Finding the biaxial strain in the (001) plane that gives Ga3In3As2N4 (Cm) the wanted volume per atom

This entry searches for the biaxial strain in the (001) plane at which the volume per atom of Ga3In3As2N4 (Cm) is 16.898 Å³, allowing 0.030 Å³. PBEsol calculations in VASP supply the values. For reference, the settings that can be run are 0, +1, +2 and +3 %. Values in between cannot be computed directly.

I start at 0 %, which gives 16.739 Å³. The value so far is too low. Since stretching a crystal usually gives it more volume, the next run moves to +1 %, which gives 16.901 Å³. This lies within the tolerance of the target, so the search ends here.